At which pressure does the maximum zone-centre phonon frequency without LO shift of Cd2TeSe (P3m1) come to 174 cm⁻¹, within 2 cm⁻¹? This is determined here by calculations with PET-OMAD-S, carried out in UPET. Only the settings 0, 2, 4 and 8 GPa were available for the runs.

A first calculation at 8 GPa returns 219 cm⁻¹. The opening run sat at one end of the available settings, and the value it produced was too high. The remaining candidates all lie on one side, so 4 GPa comes next. Its result is 199 cm⁻¹.

From the last two runs, a linear estimate puts the target at about −1.0 GPa. The closest setting available is 0 GPa, and there the result is 173 cm⁻¹. Since this falls within the tolerance, the search is finished.